## Searching crystals that contain niobium for a wanted Young's modulus

The task is to find, among 16 crystals that contain niobium, a crystal with a Young's modulus of 193.7 GPa within 10.0 GPa. We calculate one candidate after another with PET-OMAD-S, using UPET 0.3.1.

The table below lists the formation energy for each candidate, taken from earlier calculations.

<table>
<tr><th>candidate</th><th>structure</th><th>formation energy (eV/atom)</th></tr>
<tr><td>Nb4CN3</td><td>P4/mmm</td><td>-1.05</td></tr>
<tr><td>NbRuMo2</td><td>F-43m</td><td>-0.04</td></tr>
<tr><td>TaNbC2</td><td>Pm</td><td>-0.16</td></tr>
<tr><td>Ta2NbC3</td><td>I4/mmm</td><td>-0.67</td></tr>
<tr><td>Ti2NbMoSi4</td><td>Pmm2</td><td>-0.49</td></tr>
<tr><td>Nb3B2C</td><td>Amm2</td><td>-0.39</td></tr>
<tr><td>Nb4PC2S</td><td>P-6m2</td><td>-0.91</td></tr>
<tr><td>Ti4NbN5</td><td>C2/m</td><td>-1.81</td></tr>
<tr><td>TaNbSi</td><td>Fmmm</td><td>-0.61</td></tr>
<tr><td>Nb3Au</td><td>Pm-3n</td><td>-0.14</td></tr>
<tr><td>Ti2NbAl5</td><td>Pmm2</td><td>-0.39</td></tr>
<tr><td>TaNb</td><td>P4/nmm</td><td>0.00</td></tr>
<tr><td>Ta3Nb3GaPt</td><td>R-3</td><td>-0.32</td></tr>
<tr><td>Zr2Nb3C2N3</td><td>Cm</td><td>-1.21</td></tr>
<tr><td>Nb3Ir</td><td>Pm-3n</td><td>-0.41</td></tr>
<tr><td>YNbB4</td><td>Pmmm</td><td>-0.76</td></tr>
</table>

The choice follows a trend from earlier results. In crystals that contain niobium, the Young's modulus is mostly lower when the formation energy is higher.

We start with Nb4CN3, whose Young's modulus comes out at 387.1 GPa. Since the last value is too high, the next candidate is Nb3Au, with a higher formation energy of -0.14 eV/atom. We obtain 150.0 GPa. A straight line through the last two results places the target at a formation energy of about -0.31 eV/atom. Of the remaining candidates, Ta3Nb3GaPt comes closest (-0.32 eV/atom), and it gives 200.0 GPa. That is close enough to 193.7 GPa, and the search ends with this crystal.